The aim is to find the pressure at which the mean nearest-neighbour distance of Pb5Te4S (I4/mmm) reaches 3.043 Å, within 0.004 Å. Calculations with PBEsol in SIESTA are used to answer this. Calculations are available only at 0, 1.5, 3 and 4.5 GPa, so the question can be answered only for these settings.

For the first run, at 0 GPa, the value obtained is 3.116 Å. It is known that pressure usually brings the atoms closer together. With the current value too high, the search therefore continues at 1.5 GPa, where the result is 3.089 Å. According to a linear estimate from the last two runs, the target lies at about 4.1 GPa. A run at the nearest available setting, 4.5 GPa, gives 3.040 Å. In total three runs were needed, as this result falls within the tolerance.